The question considered here is which biaxial strain in the (10-10) plane gives InP (wurtzite) a volume per atom of 26.184 Å³, to within 0.040 Å³. It is answered with PET-OMat-S calculations carried out in UPET. The set of settings at which calculations were possible is limited to -2.4, -1.6, -0.8 and 0 %.

Calculated at 0 %, the value is 26.445 Å³.

At this stage the result is too high. It is known that stretching a crystal usually gives it more volume, and the search therefore moves to −0.8 %. This setting gives 26.173 Å³.

This value meets the target of 26.184 Å³ within the tolerance, so no further runs are required.

An interpolation between the runs places the exact value of 26.184 Å³ at approximately −0.768 %.